## What pressure gives HfNb4N5 (I4/mmm) the volume per atom we are after

The question is simple: for which pressure does the volume per atom of HfNb4N5 (I4/mmm) come to 10.45 Å³, within a margin of 0.04 Å³? Calculations with PET-OMAD-S in UPET supply the answer. The choice is limited, as the calculations can be carried out only at 0, 3, 6 and 12 GPa.

At 12 GPa, the starting point, the result is 10.32 Å³.

At this point the value is too low. It is well established that pressure lowers the volume per atom, so 6 GPa is the sensible next step. It gives 10.52 Å³. No setting meets the target of 10.45 Å³. It lies between the values for the adjacent settings 6 GPa and 12 GPa, and both fall outside the tolerance. 6 GPa comes closest, with 10.52 Å³. A simple linear interpolation puts the crossing point at around 8.1 GPa.